## Finding the biaxial strain in the (11-20) plane that gives Mn3Pt2W3 (P-6m2) a chosen in-plane stress

The aim is an in-plane stress of -6.858 GPa for Mn3Pt2W3 (P-6m2), within 1.000 GPa, and the setting to vary is the biaxial strain in the (11-20) plane. Each run is a PBE calculation in CP2K 2026.2. My calculations are limited to the following settings: -3, -1.5, +1.5 and +3 %.

I begin at +3 %, which gives 12.564 GPa. I have a value that is too high. Because more stretching needs more tensile stress, the next setting to try is -1.5 %, and it yields -6.739 GPa. This is near enough to -6.858 GPa, and the search is finished.